Share of O replaced by Cl needed to reach a target maximum gap near the Fermi level in SiGe2SnO8 (C2/m)

At which share of O replaced by Cl does the maximum gap near the Fermi level of SiGe2SnO8 (C2/m) reach 1.79 eV, within 0.06 eV? This is answered here by calculations with PBEsol in VASP 6.6.1. Calculations are available only at the following settings: 0, 4.17, 6.25 and 12.5 %.

The first run, at 12.5 %, gives 0.72 eV.

Run one used an extreme setting and fell short of the target. With only one direction left to try, 4.17 % came next and gave 1.53 eV.

A linear estimate from the last two results puts the target near 1.5 %. We run the closest available setting, 0 %, and obtain 1.83 eV.

The value is within the tolerance, which completes the search after three runs.